## Hunting for a particular ionisation energy among films with (001) faces

Calculations with PBE in GPAW 26.7.0, made one candidate at a time, are used to find which of 11 films with (001) faces reaches an ionisation energy of 5.04 eV, within 0.10 eV. The table that follows sets out the mean nearest-neighbour distance for each candidate, taken from earlier calculations.

<table>
<tr><th>candidate</th><th>crystal structure</th><th>film</th><th>mean nearest-neighbour distance (Å)</th></tr>
<tr><td>SrO(001)</td><td>rock salt</td><td>13.0 Å</td><td>2.541</td></tr>
<tr><td>GeTe(001)</td><td>Pnma</td><td>4.3 Å</td><td>2.789</td></tr>
<tr><td>Sr3Mn2O5(001)</td><td>–</td><td>13 Å, Mn at the surface</td><td>2.295</td></tr>
<tr><td>Si2SnO6(001)</td><td>C2/c</td><td>10.2 Å</td><td>1.702</td></tr>
<tr><td>PbSe(001)</td><td>rock salt</td><td>12.4 Å</td><td>2.883</td></tr>
<tr><td>KF(001)</td><td>rock salt</td><td>5.4 Å</td><td>2.653</td></tr>
<tr><td>GaSb(001)</td><td>Pa-3</td><td>3.8 Å</td><td>2.645</td></tr>
<tr><td>AlPO4(001)</td><td>P2_1</td><td>4.5 Å</td><td>1.585</td></tr>
<tr><td>CsAlBr4(001)</td><td>Pnma</td><td>10.3 Å</td><td>2.582</td></tr>
<tr><td>HfGeO4(001)</td><td>I4_1/a</td><td>5.3 Å</td><td>1.857</td></tr>
<tr><td>GaAs(001)</td><td>Pa-3</td><td>10.6 Å</td><td>2.445</td></tr>
</table>

Previous results for films with (001) faces suggest a useful rule: where the mean nearest-neighbour distance is larger, the ionisation energy is mostly lower. The search makes use of this.

The search opens with GaAs(001), and the result is 4.78 eV. That is too low, so the next candidate should have a smaller mean nearest-neighbour distance: HfGeO4(001), with 1.857 Å. It gives 7.38 eV. Joining the last two results with a straight line gives a mean nearest-neighbour distance of about 2.386 Å for the target, and among the remaining crystals Sr3Mn2O5(001) (2.295 Å) lies nearest. Its result is 4.99 eV. Sr3Mn2O5(001) meets the target with 4.99 eV, after three runs.